A crystal among crystals of the WC type with the target degree of spin polarisation near the Fermi level

My goal was to find, among 11 crystals of the WC type, one whose degree of spin polarisation near the Fermi level comes to 58.8 % within 2.0 %. I ran PBE calculations in Quantum ESPRESSO for one candidate at a time. I already had the mean atomic mass for all of them:

```
candidate  mean atomic mass (u)
ZnCo                      62.16
NiAu                     127.83
TiAl                      37.42
CoPd                      82.68
TiN                       30.94
FeNi                      57.27
NiPd                      82.56
VC                        31.48
CoCu                      61.24
FeCo                      57.39
NiPt                     126.89
```

I chose with one rule in mind: for crystals of the WC type, earlier results show the mean atomic mass and the degree of spin polarisation near the Fermi level mostly rise together, so a higher mean atomic mass points to a higher degree of spin polarisation near the Fermi level. The first crystal I calculated was CoPd, which gave 74.5 %. The result exceeded the target, and a candidate with a lower mean atomic mass was chosen, ZnCo at 62.16 u. This gave 67.1 %. The last two points, on a straight line, suggest a mean atomic mass of about 39.14 u. Among those left, TiAl is nearest with 37.42 u. It came out at 15.1 %. Joining the last two results with a straight line, I expected the target at a mean atomic mass of roughly 58.21 u. So I took FeCo (57.39 u) and got 71.5 %. Following a straight line through the last two results, the target lies at a mean atomic mass of about 52.89 u. The nearest crystal left is FeNi (57.27 u), and its result was 59.2 %. The calculation for FeNi gives 59.2 %, which meets the target. That was after five runs.